The target is a transverse strain of -0.461 % ± 0.040 % for CoCu (R-3m). The strain along [11-20] under uniaxial stress is varied, and each setting is evaluated with PBE in VASP. Only the settings -1.5, -0.75, +0.75 and +1.5 % can be used for the runs.

Starting at -0.75 % gave 0.222 %. As the result is too high and a crystal that is stretched in one direction usually shrinks across it, the search was moved accordingly. With +1.5 %, -0.457 % was obtained. With this result inside the tolerance, the search was concluded after two runs.